Which of the crystals of three elements comes closest to the target density

The question for this part of the work was which of 16 crystals of three elements reaches a density of 4.715 g/cm³, within 0.200 g/cm³. We answered it with SevenNet-0 calculations in SevenNet 0.13.0, one candidate after another.

The following table lists the candidates together with their mean atomic mass, known in advance.

```
candidate  structure  mean atomic mass (u)
CaRuO3          Pnma                  37.8
Nb4AlTe8       F-43m                 109.2
Zr4WC5          R-3m                  60.9
LaZnGa         P-6m2                  91.3
SrTiO3          Amm2                  36.7
CuBSe2         I-42d                  58.1
SrCO3           Pnma                  29.5
Rb2IrF6        P-3m1                  53.0
CaZrO3          P4mm                  35.9
Ge2N2O            Cc                  37.9
Zr3HfO8        P-4m2                  48.3
ScAuO3          C2/c                  58.0
CoRuSi2       P4/mmm                  54.0
AlGa2Co3      P4/mmm                  57.2
Ge2Bi2Te5         Cm                 133.5
InAg2Ge       P4/mmm                 100.8
```

The selection was guided by the trend seen earlier for crystals of three elements, in which a higher mean atomic mass mostly comes with a higher density.

1. Our starting point was ScAuO3, for which the calculation gave 7.264 g/cm³.
2. With the value above the target, we moved to SrCO3, whose mean atomic mass of 29.5 u is lower, and found 3.631 g/cm³.
3. From a linear estimate based on the last two results we expected the target near a mean atomic mass of 38.0 u, so we took Ge2N2O, the closest remaining candidate at 37.9 u, and obtained 4.575 g/cm³.

The calculation for Ge2N2O gave 4.575 g/cm³, which satisfies the target of 4.715 g/cm³. In total the search took three runs.